The formation energy as a criterion for choosing among crystals that contain zinc

There are 12 crystals that contain zinc to choose from. We look for one with a formation energy of −0.51 eV/atom, within 0.05 eV/atom, calculating one candidate at a time with r2SCAN in GPAW.

Previous calculations supply the mean nearest-neighbour distance for all candidates. They are listed below.

| candidate | mean nearest-neighbour distance (Å) |
|---|---|
| ZnCu (CsCl type) | 2.54 |
| ZnPb3Se2S2 (Cm) | 2.56 |
| Zn5SnTeSe5 (P3m1) | 2.49 |
| ZnGaInTe4 (I-4) | 2.67 |
| Zn3SeS2 (P6_3mc) | 2.35 |
| Na12Zn2SeS7 (P3m1) | 2.61 |
| MgZnSeS (P3m1) | 2.43 |
| MgZn (CsCl type) | 2.83 |
| Zn2Ge (antifluorite) | 2.58 |
| NaZnSb (P4/nmm) | 2.92 |
| HfZnN2 (I4_1/amd) | 2.18 |
| LiZnGa2 (P2/m) | 2.67 |

Earlier results for crystals that contain zinc show that those with a larger mean nearest-neighbour distance mostly have a higher formation energy. This trend guides the choice of the next candidate. The search starts with ZnCu. The result is −0.10 eV/atom. Too high a result points to a crystal with a smaller mean nearest-neighbour distance. The choice is Zn3SeS2, with 2.35 Å. It yields −0.94 eV/atom. Through the two latest results we draw a straight line, which meets the target near a mean nearest-neighbour distance of 2.45 Å. We take MgZnSeS, with 2.43 Å, and obtain −1.23 eV/atom. Against the rule of thumb, MgZnSeS lies further from the target than before. The mean nearest-neighbour distance is therefore not the only influence. The search goes on. Since the value is too low, the next candidate should have a larger mean nearest-neighbour distance. For Zn5SnTeSe5 (2.49 Å), the result is −0.52 eV/atom. This value is close enough to the target of −0.51 eV/atom. The search among the crystals ends here.